Which of 15 crystals that contain zinc has a bulk modulus of 138.8 GPa, within 5.0 GPa? The bulk modulus is calculated for one candidate at a time with SevenNet-l3i5 in SevenNet 0.13.0.

For each candidate, the formation energy is already known from previous calculations and is listed below.

| candidate | structure | formation energy (eV/atom) |
|---|---|---|
| ZnSnAs2 | R3m | -0.1643 |
| Zn3CdO4 | P-43m | -1.3015 |
| ScZnAlO4 | R3m | -2.7378 |
| Mg3ZnS4 | Pm-3m | -1.1874 |
| Li2ZnSiS4 | Pmn2_1 | -1.0180 |
| Zn4SiGe3As8 | C2 | -0.1463 |
| MgScZnAl3O8 | R3m | -2.8431 |
| Mg4Zn3O7 | R-3m | -2.0991 |
| ScZn2InO5 | P6_3/mmc | -2.0073 |
| NbZn3 | Cu3Au type | -0.1742 |
| MgZn2CdSe4 | P3m1 | -0.8046 |
| ZnSnO3 | R32 | -1.5007 |
| MgZnSi2O6 | Cm | -2.3069 |
| Mg3Zn4O7 | R3m | -1.9340 |
| MgZnO2 | Pmn2_1 | -2.0227 |

For crystals that contain zinc, earlier results indicate that the bulk modulus is mostly lower where the formation energy is higher. The search uses this to decide which candidate to try. The first crystal to be calculated is Mg4Zn3O7, and the result is 154.9 GPa. To bring the value down, the next candidate should have a higher formation energy. The choice is Mg3Zn4O7, at -1.9340 eV/atom, which gives 125.3 GPa. By a straight line through the two latest results, the target lies near a formation energy of -2.0093 eV/atom. So next is ScZn2InO5, at -2.0073 eV/atom: 137.8 GPa. This crystal is the one that was looked for, so the search ends here.